A search for surface energy among films that contain yttrium

Target: a surface energy of 1.03 J/m², within 0.04 J/m². Candidates: 12 films that contain yttrium. Method: PET-OMat-S in UPET, one calculation per candidate. Each candidate's mean nearest-neighbour distance is available from earlier work, summarised here:

| candidate | crystal structure | film | mean nearest-neighbour distance (Å) |
|---|---|---|---|
| YC2(100) | I4/mmm | 9.1 Å | 1.683 |
| Y4TaN5(110) | I4 | 5.3 Å | 2.177 |
| YScN2(110) | P4/mmm | 11.7 Å | 2.278 |
| NaY2ScS4(010) | C2/m | 7.7 Å | 2.637 |
| YScPb(100) | I4/mmm | 9.0 Å | 3.114 |
| YNi2P2(100) | I4/mmm | 5.7 Å | 2.343 |
| YAlO3(11-20) | R-3c | 8.0 Å | 1.945 |
| Y2In(10-10) | P6_3/mmc | 9.2 Å | 3.155 |
| YFeNiSi2(100) | I-4m2 | 7.7 Å | 2.394 |
| Y3Ru(010) | Pnma | 9.1 Å | 2.815 |
| YNbN2(11-20) | P6_3/mmc | 4.7 Å | 2.089 |
| LaY(11-20) | R3m | 5.5 Å | 3.490 |

The choice is guided by a trend seen earlier for films that contain yttrium: those with a larger mean nearest-neighbour distance tend to have a lower surface energy. Candidate one is YNbN2(11-20), and it gives 2.03 J/m². The result is above the target. Moving to a larger mean nearest-neighbour distance, we try LaY(11-20) (3.490 Å), which gives 0.84 J/m². A linear estimate from the last two results points to a mean nearest-neighbour distance of about 3.266 Å. The closest remaining candidate is Y2In(10-10) (3.155 Å), which gives 1.01 J/m². This crystal fits the target, and the search ends here.